Among 13 crystals of two elements, one with a mean nearest-neighbour distance of 2.83 Å, within 0.03 Å, is wanted. The calculations are done with PET-MAD-S 1.6 in UPET 0.3.1, candidate by candidate. The following table shows the known mean atomic mass of each candidate.

| candidate | structure | mean atomic mass (u) |
|---|---|---|
| LaBr3 | P6_3/m | 94.66 |
| PdS | P4_2/mmc | 69.24 |
| Ge3Sn | Pmn2_1 | 84.15 |
| CuAu3 | Cu3Au type | 163.61 |
| MoP | Pnma | 63.46 |
| AuPt3 | I4/mmm | 195.55 |
| Ge7C | P-43m | 65.05 |
| Na2O | antifluorite | 20.66 |
| NaS | P-62m | 27.52 |
| WMo2 | I4/mmm | 125.25 |
| Bi7As | R3m | 192.22 |
| BaSb2 | P6/mmm | 126.95 |
| Al2Cu | I4/mmm | 39.17 |

Among crystals of two elements, earlier results suggest that the mean nearest-neighbour distance is mostly larger when the mean atomic mass is higher. The search makes use of this trend. For Ge7C, the first candidate, the calculated mean nearest-neighbour distance is 2.22 Å. The value falls short of the target, so we go to a higher mean atomic mass. For Bi7As (mean atomic mass 192.22 u), the result is 2.93 Å. Drawing a straight line through the previous two points, the target should be near a mean atomic mass of 174.31 u. The nearest remaining candidate is CuAu3, at 163.61 u, which gives 2.84 Å. Since this is close enough to 2.83 Å, we have found the crystal and stop here after three runs.